Out of 10 point defects in crystals that contain oxygen, we look for one with a substitution energy of 4.9 eV, within 0.2 eV, and compute the substitution energy one candidate at a time with MACE-MPA-0 in MACE.

The table below collects the change in volume per atom of each candidate, as earlier calculations give it.

| candidate | crystal structure | defect | change in volume (%) |
|---|---|---|---|
| KTaO3 | cubic perovskite | As-doped, cell of 40 atoms | 8.375 |
| ZnAl2O4 | Cmcm | Cu-doped, cell of 42 atoms | 0.338 |
| CsLiSO4 | P6_3 | Rb-doped, cell of 28 atoms | -1.715 |
| MgGaInO4 | R3m | Sb-doped, cell of 28 atoms | 4.967 |
| Sr2TiRuO6 | P4/mmm | N-doped, cell of 40 atoms | 0.097 |
| ZnSnO3 | R-3 | B-doped, cell of 40 atoms | 0.448 |
| Ag2BiO3 | Pc | Pd-doped, cell of 24 atoms | -1.239 |
| GeSn3O8 | Immm | Bi-doped, cell of 24 atoms | 3.318 |
| Sr2RuO4 | I4/mmm | N-doped, cell of 35 atoms | 0.776 |
| CaZnC2O6 | R-3 | Al-doped, cell of 40 atoms | 2.280 |

We lean on a trend from earlier results. In point defects in crystals that contain oxygen, the ones with a larger change in volume per atom mostly show a higher substitution energy, and that tells us where to look. We start with B-doped ZnSnO3, and its substitution energy comes out at -0.1 eV. That lands too low. We choose Sb-doped MgGaInO4, which has a larger change in volume per atom of 4.967 %, and get 4.9 eV. That matches what we want, so this crystal is our answer.